I wanted to find, among 15 crystals that contain oxygen, one with a band gap of 3.5 eV give or take 0.2 eV. Each candidate was calculated in turn with SCAN in VASP.

For each candidate, the mean nearest-neighbour distance is known from earlier calculations and is shown below.

| candidate | structure | mean nearest-neighbour distance (Å) |
|---|---|---|
| Sr2CaMoO6 | Fm-3m | 2.139 |
| SrHf2CdO6 | Fm-3m | 2.204 |
| ZrGeO4 | I-4m2 | 1.930 |
| CdO | zinc blende | 2.200 |
| ZrO2 | I4_1/amd | 2.071 |
| Zr2HfTiO8 | C222 | 2.008 |
| LiNbO3 | R-3 | 1.953 |
| TiSnO4 | Cc | 1.828 |
| Ba2HfReO6 | P4/mmm | 2.208 |
| NiWPb2O6 | Fm-3m | 2.104 |
| HfTiO4 | P-4m2 | 1.968 |
| HfTiSO | P3m1 | 2.331 |
| MgBi2O6 | P-42_1m | 2.061 |
| LuNbO4 | Cmmm | 2.012 |
| SiGeSn2O8 | Immm | 1.859 |

I chose the next candidate using a trend from earlier results: for crystals that contain oxygen, a larger mean nearest-neighbour distance mostly means a smaller band gap.

The first run, on CdO, gives 0.0 eV. The value is too low, so ZrGeO4 is tried next for its smaller mean nearest-neighbour distance of 1.930 Å. It gives 3.5 eV. This is the one, and the search ends here.